**Search for the biaxial strain in the (0001) plane that gives GaN (wurtzite) the wanted volume per atom**

Here the question is at what biaxial strain in the (0001) plane the volume per atom of GaN (wurtzite) comes to 11.03 Å³ within 0.03 Å³, and it is answered by r2SCAN calculations run in the unnamed plane-wave code. At -2, -1, 0, +1 and +2 %, and at no other setting, runs could be performed.

A value of 11.37 Å³ is obtained in the first run, at 0 %. Given that stretching a crystal usually gives it more volume, and that the value so far is too high, the next setting is −1 %. It gives 11.20 Å³. A linear estimate from the last two points puts the target near −2.0 %, so the next run is at −2 %, the closest available setting. It yields 11.03 Å³. With this value inside the tolerance, the search is complete.